### Determination of the biaxial strain in the (0001) plane yielding a specified in-plane stress for Fe3Co3Si2 (R3m)

Calculations with LDA in VASP were used to find the biaxial strain in the (0001) plane at which Fe3Co3Si2 (R3m) attains an in-plane stress of 2.178 GPa, within 0.500 GPa. Runs are restricted to the settings -1, -0.5, +0.5 and +1 %.

At +1 %, the first calculation yielded 4.959 GPa. The result up to this point was too high. This, together with the fact that more stretching needs more tensile stress, led to -0.5 % being calculated next, and -2.631 GPa was obtained.

A linear estimate from the last two runs places the target near +0.45 %. The run was made at +0.5 %, the closest setting available, and gave 2.525 GPa. With this, the target was reached to within the tolerance after three runs in total.